A wanted band gap and where to find it among crystals that contain selenium

The question is which of 10 crystals that contain selenium has a band gap of 1.00 eV within 0.06 eV. To answer it, we calculate the band gap with HSEsol in VASP 6.6.1, taking the candidates one by one. The crystal structures used here had been relaxed beforehand with r2SCAN+D3(BJ).

For each candidate the mean atomic mass is already known, as the following table shows.

| candidate | structure | mean atomic mass (u) |
|---|---|---|
| Hf2TiSe3S3 | Cm | 82.0 |
| Sc2Sb2Te3Se3 | Pm | 95.3 |
| Ta2WSe4S2 | P3m1 | 102.9 |
| In2TeSe | R3m | 109.1 |
| Ga2TeSe | R3m | 86.5 |
| K2SeBr3Cl3 | R-3m | 55.9 |
| Al2TeSe | R3m | 65.1 |
| Sb4Te3Se3 | C2/m | 110.7 |
| BiSb3Te3Se3 | R3m | 119.4 |
| Zn2SiGeSe6 | R3 | 70.5 |

Among crystals that contain selenium, a higher mean atomic mass has mostly gone together with a smaller band gap in earlier results. We use this trend to decide which candidate to try next.

The first candidate is Sb4Te3Se3, and the calculation gives a band gap of 0.20 eV. Since the value is too low, the search turns to a lower mean atomic mass, choosing Ga2TeSe (86.5 u). It gives 1.09 eV. If we draw a straight line through the last two results, the target falls at a mean atomic mass of roughly 88.9 u. The closest remaining candidate is Sc2Sb2Te3Se3, at 95.3 u, which yields 0.67 eV. So the search comes to an end without finding the crystal. If the guiding rule holds, its mean atomic mass ought to lie between 86.5 u and 95.3 u, and the results gathered so far agree with that, but no candidate we have not yet tried has a mean atomic mass in this range. The closest value we obtained was 1.09 eV, for Ga2TeSe.